Here is how I searched the 14 crystals that contain hafnium for one with a longitudinal speed of sound of 5.05 km/s, to within 0.10 km/s. Each longitudinal speed of sound was calculated separately with MACE-MPA-0 in MACE.

For every candidate the mean atomic mass was already available, as the table below shows.

| candidate | structure | mean atomic mass (u) |
|---|---|---|
| HfOs | CsCl type | 184.4 |
| BaSrHfNbO6 | Pmmm | 59.2 |
| HfWN2 | P-3m1 | 97.6 |
| Hf2NbNiSi4 | Pm | 77.6 |
| LuZrHf2 | P-6m2 | 155.8 |
| HfO2 | P2_1/c | 70.2 |
| Hf2ZnHgO6 | R-3 | 71.9 |
| ZrHfSiGe | P4/mmm | 92.6 |
| Hf2TiNbS8 | Cmm2 | 62.9 |
| HfTaSi | Pnma | 129.2 |
| Hf3MoC4 | Pm-3m | 84.9 |
| HfSi2SnO8 | I-4 | 40.1 |
| Zr2HfNbO8 | P2/m | 48.5 |
| Hf5CrN6 | P4/mmm | 85.7 |

The choice was guided by earlier results for crystals that contain hafnium, where those with a higher mean atomic mass mostly have a lower longitudinal speed of sound. To begin with I took Hf3MoC4, which gave 7.07 km/s. This was too high, which called for a higher mean atomic mass. I chose LuZrHf2 at 155.8 u, and the result was 3.52 km/s. From a straight line through the last two results I estimated a mean atomic mass of about 125.2 u, and HfTaSi, at 129.2 u, was the closest one still untried. Its result was 5.08 km/s. This is therefore the crystal the search was meant to find, reached after three runs.